We searched 17 crystals of space group Cm that contain selenium for a volume per atom of 33.813 Å³ within 0.500 Å³, running PET-OMat-S+D3(BJ) in UPET on one candidate at a time.

For guidance, the mean atomic mass was already available for every candidate, as listed.

| candidate | mean atomic mass (u) |
|---|---|
| ZrHfSe2S2 | 82 |
| Zn3HgSe2S2 | 77 |
| Ga4Se3S | 68 |
| GaSb3Te2SeS3 | 87 |
| Ga6SeS5 | 55 |
| InBi2SbTeSe5 | 118 |
| Bi4AsTe2Se2Br | 140 |
| Hg5Te4Se | 159 |
| Bi6Te4Se3S2 | 138 |
| WMo2Te3Se3 | 111 |
| Bi6Te3SeS5 | 125 |
| Sn3Se4S2 | 82 |
| CsKSe3 | 82 |
| Cd4Te3Se | 114 |
| ScSb3Te2Se4 | 98 |
| Zn2Cd4Se5S | 84 |
| ZnAlCuSe3 | 65 |

For crystals of space group Cm that contain selenium, a higher mean atomic mass had mostly come with a larger volume per atom in earlier results, so the search followed that trend.

1. The first candidate was Ga6SeS5, with a volume per atom of 22.051 Å³.
2. This was too low, so the next candidate had a higher mean atomic mass: Bi6Te4Se3S2, at 138 u. It gave 30.071 Å³.
3. The value fell short of the target, so we moved to a higher mean atomic mass and took Hg5Te4Se (159 u), which gave 33.993 Å³.

That matched the target of 33.813 Å³, so the search stopped after three runs.